## Identifying a candidate with the required Debye temperature among crystals that contain vanadium

The aim is to find which of 12 crystals that contain vanadium has a Debye temperature of 854 K, to within 20 K. The Debye temperature is calculated for one candidate at a time with PBEsol in SIESTA 5.4.2.

The volume per atom of each candidate is known from earlier calculations and is listed below.

| candidate | structure | volume per atom (Å³) |
|---|---|---|
| VMo | CsCl type | 14.10 |
| Li3VO4 | I-42m | 10.69 |
| TaVW2 | Pmmm | 15.50 |
| VGaFe2 | Heusler | 11.37 |
| VRu | CsCl type | 13.22 |
| TiVGe2 | Pmmm | 14.89 |
| NbVC2 | P4/mmm | 10.10 |
| VRu | Imma | 13.18 |
| VN | rock salt | 8.55 |
| VCr | CsCl type | 11.99 |
| VMoC2 | P4/mmm | 9.60 |
| VCoSi | half-Heusler | 12.96 |

Previous results show a tendency, within crystals that contain vanadium, for a larger volume per atom to go with a lower Debye temperature. This informs the order in which candidates are examined.

The first candidate is VMo, whose Debye temperature comes out at 406 K.

With the value below the target, a candidate with a smaller volume per atom is needed, and VN (8.55 Å³) gives 852 K.

This crystal is therefore the one being looked for.